At what pressure does the density of Pb2TeS (P4/nmm) reach 8.602 g/cm³, within 0.040 g/cm³? Calculations with PBEsol in GPAW answer this. Runs are available only at 0, 1.5, 3 and 4.5 GPa.

The search starts at 1.5 GPa. The result there is 8.300 g/cm³. The last result was too low. The choice of the next setting follows from the fact that pressure raises the density. That setting is 3 GPa. It yields 8.522 g/cm³. The last change moved the value the right way. Going further, to 4.5 GPa, gives 8.722 g/cm³. 3 GPa and 4.5 GPa are neighbouring settings. The target of 8.602 g/cm³ lies between their results. Neither result is within the tolerance. The closer one is 3 GPa, with 8.522 g/cm³. A straight line between the two results reaches 8.602 g/cm³ at about 3.6 GPa.